At what strain along [100] under uniaxial stress does the density of Ba2HfTiO6 (P4/mmm) come to 7.319 g/cm³, within 0.007 g/cm³? This is settled by calculations with the unnamed code using PBEsol. It should be kept in mind that the available settings are limited to -1.6, -0.8, 0, +0.8 and +1.6 %.

The first run, at 0 %, gives 7.355 g/cm³.

The result so far was too high, and since stretching a crystal usually lowers its density, the next run used +1.6 %, which gave 7.289 g/cm³.

Linear estimation from the two most recent results places the target near +0.87 %. The closest setting on offer is +0.8 %, where the result is 7.322 g/cm³.

This value is within the tolerance of the target, so no further runs were needed, and the search was complete after three runs.

Each of the calculations discussed above is listed in the table that follows, in the order in which it was run.

```
strain (%),density (g/cm³)
0,7.355
1.6,7.289
0.8,7.322
```